### Determination of the strain along [0001] under uniaxial stress at which TiNbCrN3 (P-3m1) attains a specified maximum atomic spin moment

Calculations with PBEsol in VASP 6.6.1 are used to establish the strain along [0001] under uniaxial stress that gives TiNbCrN3 (P-3m1) a maximum atomic spin moment of 2.175 μB, to within 0.005 μB. Only the settings 0, +1.2, +2.4 and +3.6 % can be used for runs.

The search is begun at 0 %, where 2.137 μB is found. At the outermost setting used in the first run, the value came out too low, which leaves only the settings on one side. Of these, +2.4 % is taken next and gives 2.207 μB. A linear estimate from the last two results places the target near +1.3 %. The closest setting available is +1.2 %, which yields 2.173 μB. Agreement with the target within the tolerance is reached, and the search is closed, three runs having been made.